**Finding the biaxial strain in the (010) plane for a target minimum direct gap in FeSe2 (Pnnm)**

The task is to find the biaxial strain in the (010) plane that gives FeSe2 (Pnnm) a minimum direct gap of 0.819 eV. The result may differ from the target by 0.005 eV. Each run uses PBE in GPAW. Calculations are available only at -1, 0, +1 and +2 %.

The first run is at 0 %. It gives 0.850 eV.

This value is too high. One run does not show which way to go. A second run is therefore made at +2 %. It gives 0.777 eV.

Drawing a straight line through the last two results gives about +0.8 % for the target. The nearest setting available is +1 %. It yields 0.816 eV.

This value is close enough to 0.819 eV. The search ends after three runs.